### Which of the crystals of four elements has the wanted maximum zone-centre phonon frequency without LO shift

Here's a search through 11 crystals of four elements for a maximum zone-centre phonon frequency without LO shift of 386.4 cm⁻¹ (tolerance 20.0 cm⁻¹). Each maximum zone-centre phonon frequency without LO shift is a PET-MAD-S 1.6 calculation in UPET 0.3.1, done one candidate at a time. The table below lists the bulk modulus of each candidate, as known from earlier calculations.

```
candidate           bulk modulus (GPa)
Zr2HfNbN4 (P-6m2)                  238
Mg4TeSeS2 (P3m1)                    48
Ga5As2P2N (R3m)                     83
Li2WPbO6 (P4/m)                    135
Mg2Zn3CdTe6 (P3m1)                  40
B5As2P2N (R3m)                     168
Al4In2As5N (P3m1)                   72
Ga2CuGeN4 (P-6m2)                  194
Sr6GeSN2 (P4/mmm)                   49
Na2Ag2TeSe (P4mm)                   35
ZrTi2VC4 (Pmmm)                    238
```

What helps here is that, in earlier results for crystals of four elements, a higher bulk modulus has mostly come with a higher maximum zone-centre phonon frequency without LO shift. So the bulk modulus can guide which one to check. First up: Ga5As2P2N, with a maximum zone-centre phonon frequency without LO shift of 600.9 cm⁻¹. That's too high, so next is a crystal with a lower bulk modulus: Na2Ag2TeSe, at 35 GPa. It gives 166.6 cm⁻¹. The linear estimate from the last two results is a bulk modulus of about 59 GPa. Sr6GeSN2 comes closest among those left, with 49 GPa, and gives 456.0 cm⁻¹. A straight line through the last two results puts the target at a bulk modulus of about 46 GPa. Of the candidates left, Mg4TeSeS2 is closest (48 GPa), and it gives 392.8 cm⁻¹. It's within the tolerance, so this is the one. Total: four runs.